Which of these 9 crystals of space group P6/mmm that contain nickel has a formation energy of -0.314 eV/atom, within 0.009 eV/atom? I calculated the formation energy with MACE-MPA-0 in MACE, one candidate at a time. From earlier calculations I have the mean nearest-neighbour distance for every candidate:

```
candidate,mean nearest-neighbour distance (Å)
InNi,2.65
GdNi5,2.50
CoNiSn2,2.62
KNi2Hg9,2.87
YNi5,2.49
LaNi5,2.53
FeNiSn2,2.65
Ni6MoSi6,2.38
ScNi5,2.45
```

Earlier results for crystals of space group P6/mmm that contain nickel show that those with a larger mean nearest-neighbour distance mostly have a higher formation energy. I used this to guide the choice.

First candidate: LaNi5, with -0.279 eV/atom. That is too high, so next is a crystal with a smaller mean nearest-neighbour distance: YNi5, with 2.49 Å. It gives -0.318 eV/atom. YNi5 meets the target with -0.318 eV/atom, after two runs.